## Setting the volume per atom of FeCo9 (P-6m2) by varying the strain along [1-100] under uniaxial stress

Calculations with MEAM in LAMMPS are used to find the strain along [1-100] under uniaxial stress at which the volume per atom of FeCo9 (P-6m2) equals 11.257 Å³ within 0.010 Å³. The choice is limited to 0, +1.5, +3 and +4.5 %, since calculations are possible at these settings and at no others.

At 0 %, the first calculation gives 11.123 Å³. It is known that stretching a crystal usually gives it more volume. Because the current value is too low, the next run used +3 % and obtained 11.263 Å³. Since the result is within the tolerance, the search ends. By interpolation between runs, the exact value 11.257 Å³ corresponds to about +2.87 %.